# How a crystal with a target mean nearest-neighbour distance is picked out from crystals of three elements

Here it is shown how one of 12 crystals of three elements can be found with a mean nearest-neighbour distance within 0.0400 Å of 1.9515 Å. Each calculation is made with r2SCAN+rVV10 in the unnamed plane-wave code and covers a single candidate. The following table lists the mean atomic mass of each candidate, which is already known.

| candidate | structure | mean atomic mass (u) |
|---|---|---|
| Pb7SeS6 | C2/m | 123.0 |
| MgPbO3 | R3c | 55.9 |
| GeSb2Te4 | R3m | 118.1 |
| LiCd2P2 | I4/mmm | 58.7 |
| ZnCdSe2 | R3m | 83.9 |
| TaVC2 | P4/mmm | 64.0 |
| HfZnN2 | P3m1 | 68.0 |
| TiGe3O8 | Pmmm | 32.8 |
| TiFe2Si | Heusler | 46.9 |
| PtWSe4 | P2/m | 115.8 |
| MgZnO2 | R3m | 30.4 |
| Be4S3O | P-43m | 18.5 |

Earlier results for crystals of three elements show that those with a higher mean atomic mass mostly have a larger mean nearest-neighbour distance. This is used to guide the choice of the next candidate.

The calculation is first made for Be4S3O, giving 1.8790 Å.

This result is too low, so a crystal with a higher mean atomic mass is chosen next: MgZnO2, whose mean atomic mass is 30.4 u. It gives 1.9642 Å.

With this crystal the target is reached, so no further candidates need to be calculated.